Looking through aluminium-doped crystals for a given substitution energy

Using HSE06 in the unnamed plane-wave code, we calculate the substitution energy of 13 aluminium-doped crystals one by one until a value of 0.9 eV, within 0.1 eV, is found.

The following table gives the change in volume per atom for each candidate. All values come from earlier calculations.

| candidate | crystal structure | defect | change in volume (%) |
|---|---|---|---|
| InNi | CsCl type | Al-doped, cell of 32 atoms | −1.2 |
| PtSn2 | fluorite | Al-doped, cell of 24 atoms | −1.9 |
| CuSn | NiAs type | Al-doped, cell of 32 atoms | −1.4 |
| SrGa2Au2 | Cmme | Al-doped, cell of 30 atoms | −0.4 |
| WSi2 | P6_222 | Al-doped, cell of 27 atoms | 0.6 |
| Ga2S3 | P6_1 | Al-doped, cell of 30 atoms | −0.1 |
| Mg2Pd3Si | R-3m | Al-doped, cell of 24 atoms | 0.8 |
| W | bcc | Al-doped, cell of 32 atoms | −0.3 |
| NiSi | P2_13 | Al-doped, cell of 32 atoms | 0.1 |
| HfNi2Si2 | I4/mmm | Al-doped, cell of 25 atoms | 1.4 |
| In2Ni3Se2 | R-3m | Al-doped, cell of 28 atoms | 1.7 |
| Ti10Si3Ge3 | P-62m | Al-doped, cell of 32 atoms | 0.8 |
| InCuTe2 | I-42d | Al-doped, cell of 32 atoms | −1.2 |

Among aluminium-doped crystals, a larger change in volume per atom mostly goes with a higher substitution energy, as earlier results show. This tells us which candidates to try first.

1. The search opens with Al-doped SrGa2Au2, which gives −0.2 eV.
2. This is too low, so the next candidate should have a larger change in volume per atom. We take Al-doped HfNi2Si2, with a change in volume per atom of 1.4 %, and obtain 0.9 eV.

This crystal therefore meets the target of 0.9 eV within the tolerance, and the search ends after two runs.